Screening crystals of two elements by minimum optical phonon frequency

The task is to find, among 13 crystals of two elements, a crystal with a minimum optical phonon frequency of 170 cm⁻¹, to within 7 cm⁻¹. Each candidate is calculated separately with PBE in VASP. Previous calculations provide the volume per atom of each candidate. The table lists them.

| candidate | volume per atom (Å³) |
|---|---|
| Mg2Ge (antifluorite) | 21.99 |
| K2Te (antifluorite) | 46.57 |
| AlF3 (ReO3 type) | 12.06 |
| Al2Rh (P4/mmm) | 16.99 |
| LiGa (Fd-3m) | 15.29 |
| CeO2 (rutile) | 16.02 |
| MoP (WC type) | 14.53 |
| SiO2 (Cc) | 15.81 |
| IrSe2 (Pa-3) | 18.87 |
| Ge3Sn (Cmcm) | 26.89 |
| FeBr2 (rutile) | 25.37 |
| Tl2O3 (R-3c) | 15.06 |
| Al3W (I4/mmm) | 15.20 |

Earlier results for crystals of two elements suggest a rule. Those with a larger volume per atom mostly show a lower minimum optical phonon frequency, and this steers the choice. Starting with AlF3, we get 213 cm⁻¹. We need a lower value and therefore a larger volume per atom. The next candidate, SiO2 (15.81 Å³), yields 44 cm⁻¹. Drawing a straight line through the last two results gives a volume per atom of about 13.01 Å³ for the target. Next, then, is MoP (14.53 Å³), with 392 cm⁻¹. Since the value is above the target, the next choice is LiGa, whose volume per atom is larger at 15.29 Å³. The result is 165 cm⁻¹. This is the crystal the search was looking for.